Which thickness of a film with (001) faces gives Na3SbSe4 (I-43m) the wanted band gap?

The question here is at which thickness of a film with (001) faces the band gap of Na3SbSe4 (I-43m) reaches 1.14 eV, within 0.03 eV. Calculations with revPBE+D3(BJ) in CP2K answer it. The crystal structures themselves had been relaxed beforehand with a different method, PBEsol. Keep in mind that we can only run the calculations at 7.4, 11.1, 14.8 and 18.5 Å, so the answer has to be one of those settings.

I started at 7.4 Å, which gives 1.62 eV.

Starting at an extreme setting has a useful consequence here: the value was too high, so every remaining candidate lies on the same side. The next run used 11.1 Å and returned 1.27 eV.

Moving in the same direction was correct but did not go far enough. At 14.8 Å, further along, the value is 1.15 eV.

This result is within the tolerance, which ends the search.